The question for WMo3Se8 (Pmm2) is this: at which biaxial strain in the (010) plane does its band gap come to 0.703 eV, within 0.005 eV? Calculations with LDA in SIESTA 5.4.2 will tell us. The crystal structures used here had been relaxed beforehand with PBE+D3(BJ). The only settings at which we can run the calculation are -1.5, -0.75, 0, +0.75 and +1.5 %.

At 0 %, the first calculation gives a value of 0.746 eV. That lies above the target. With only one run we do not yet know which way to move, so we add a run at +1.5 %, which yields 0.701 eV. The result therefore lies close enough to the target of 0.703 eV, and we stop after two runs.